Given 11 bismuth-doped crystals, we look for one whose change in volume per atom equals 1.930 % within 0.100 %, calculating candidates one by one with PET-OMat-S in UPET.

The table lists the distance to the site's neighbours of every candidate, taken from earlier calculations.

| candidate | crystal structure | defect | mean distance to neighbours (Å) |
|---|---|---|---|
| AlGa5As3P3 | Pm | Bi-doped, cell of 24 atoms | 2.65 |
| Si2GeN4 | Cc | Bi-doped, cell of 28 atoms | 2.16 |
| Ge3N4 | I-43d | Bi-doped, cell of 28 atoms | 2.19 |
| NbSiC2 | P6_3mc | Bi-doped, cell of 32 atoms | 2.30 |
| SnPbTeSe | R3m | Bi-doped, cell of 28 atoms | 3.18 |
| HfO2 | P2_1/c | Bi-doped, cell of 24 atoms | 2.29 |
| SiGe | R3m | Bi-doped, cell of 30 atoms | 2.68 |
| Rb2TeS | P3 | Bi-doped, cell of 36 atoms | 2.54 |
| Cu2ZnSnSe4 | I-42m | Bi-doped, cell of 32 atoms | 2.80 |
| Si5Ge7 | P3m1 | Bi-doped, cell of 36 atoms | 2.73 |
| HfSn3S8 | R-3m | Bi-doped, cell of 48 atoms | 2.62 |

Earlier results for bismuth-doped crystals show that those with a larger distance to the site's neighbours mostly have a smaller change in volume per atom. This guides the choice of the next candidate.

The first candidate is Bi-doped Si2GeN4. Its change in volume per atom comes out as 4.742 %. The result exceeds the target. We therefore choose Bi-doped Cu2ZnSnSe4, whose distance to the site's neighbours is larger (2.80 Å), and obtain 1.136 %. Linear estimate from the last two points: a distance to the site's neighbours of about 2.66 Å. The closest remaining candidate is Bi-doped AlGa5As3P3, at 2.65 Å, which gives 3.167 %. A linear estimate based on the last two runs points to a distance to the site's neighbours of about 2.74 Å. Bi-doped Si5Ge7, at 2.73 Å, is the nearest remaining choice and gives 2.579 %. Result: no crystal found. The target was 1.930 %, and by the guiding rule the distance to the site's neighbours of a suitable crystal should lie between 2.73 Å and 2.80 Å. None of the candidates not yet tried has distance to the site's neighbours in this interval. The nearest value obtained was 2.579 %, for Bi-doped Si5Ge7.